Which of 9 crystals of two elements has a minimum direct gap of 5.0 eV, within 0.2 eV? The minimum direct gap is calculated for one candidate at a time, with GFN1-xTB in tblite. Relaxation of the structures was done earlier, with PBE. The table below gives the mean atomic mass of each candidate, which is already known.

| candidate | mean atomic mass (u) |
|---|---|
| Si6Ge (R3m) | 34.4 |
| Si7Ge3 (R3m) | 41.4 |
| Si3N4 (I-43d) | 20.0 |
| Si13Ge3 (Pm) | 36.4 |
| Si13Ge (R3m) | 31.3 |
| Si3Ge2 (R3m) | 45.9 |
| Si3N4 (P31c) | 20.0 |
| Si9Ge5 (R3m) | 44.0 |
| Si9Ge (R3m) | 32.5 |

For crystals of two elements, earlier results link the mean atomic mass and the minimum direct gap. A higher mean atomic mass mostly means a smaller minimum direct gap. The choice of candidates follows this rule. The search begins with Si9Ge. Its minimum direct gap is 1.1 eV. Since the value is too low, we move to a lower mean atomic mass. The candidate is Si3N4 (I-43d) (20.0 u), which gives 5.1 eV. The result is close enough to the target of 5.0 eV. This crystal is the answer, found after two runs.